### Finding the pressure that gives GaCuO2 (R-3m) a chosen minimum direct gap

For GaCuO2 (R-3m), the question is which pressure brings the minimum direct gap to 1.801 eV, within 0.010 eV. Runs with PBEsol in VASP settle it. Only a discrete set of settings can be examined here, namely 0, 2.5, 5, 7.5 and 10 GPa.

Starting at 2.5 GPa, we find 1.729 eV. This is too low, and a single run does not tell us in which direction to move, so a second run is made at 7.5 GPa. It gives 1.872 eV. Drawing a straight line through the last two results, we expect the target at about 5.0 GPa. The closest setting we can use is 5 GPa. It gives 1.803 eV. The target of 1.801 eV is thus met within the tolerance, and the search ends.

The table below lists every run described above, in the order in which it was made.

| pressure (GPa) | minimum direct gap (eV) |
|---|---|
| 2.5 | 1.729 |
| 7.5 | 1.872 |
| 5 | 1.803 |